The task in this exercise is to find the share of Rb replaced by Li that brings the mean nearest-neighbour distance of RbI (rock salt) to 3.549 Å, to within 0.030 Å, using PBEsol as implemented in Quantum ESPRESSO 7.5. Calculations are available only at the following settings: 0, 25, 50, 75 and 100 %.

Starting at 75 %, the calculation yields 3.232 Å.

This is too low. With one point we cannot tell which way to go, so a second run is made at 25 %. It gives 3.541 Å.

That value lies close enough to the target of 3.549 Å, and the search stops after two runs.